We search 12 bismuth-doped crystals for a crystal whose maximum gap near the Fermi level is 0.7 eV to within 0.1 eV. Each candidate is calculated separately with r2SCAN, using the unnamed code.

Earlier calculations provide the distance to the site's neighbours of all candidates, listed here.

```
candidate  crystal structure                             defect  mean distance to neighbours (Å)
ZrO2                  P2_1/c         Bi-doped, cell of 48 atoms                           2.2675
TiZnO3                   R3c         Bi-doped, cell of 40 atoms                           2.1406
MnAl2O4               spinel         Bi-doped, cell of 56 atoms                           2.2027
ZrTiP2Cl2                  –  Bi-doped, sheet, cell of 36 atoms                           2.9458
Cs2TeCl6               Fm-3m         Bi-doped, cell of 36 atoms                           2.6399
Rb2MnS2                 Ibam         Bi-doped, cell of 30 atoms                           2.8359
GeS2                    Fdd2         Bi-doped, cell of 36 atoms                           2.6243
CdSnO3                  Pnma         Bi-doped, cell of 40 atoms                           2.1828
Li2TiF6             P4_2/mnm         Bi-doped, cell of 36 atoms                           2.1233
WO3                   P2_1/c         Bi-doped, cell of 32 atoms                           2.0713
MnCd3Te4                Pmm2         Bi-doped, cell of 32 atoms                           2.8434
SiGe6                   R-3m         Bi-doped, cell of 42 atoms                           2.6952
```

For bismuth-doped crystals, earlier results suggest that the maximum gap near the Fermi level is mostly smaller where the distance to the site's neighbours is larger. We use this as a guide.

1. Bi-doped Cs2TeCl6 is the first candidate. Its result is 2.7 eV.
2. The result lies above the target, so we pick Bi-doped ZrTiP2Cl2, whose distance to the site's neighbours of 2.9458 Å is larger. Its result is 0.7 eV.

This crystal meets the target within the tolerance, and no further candidates need to be checked.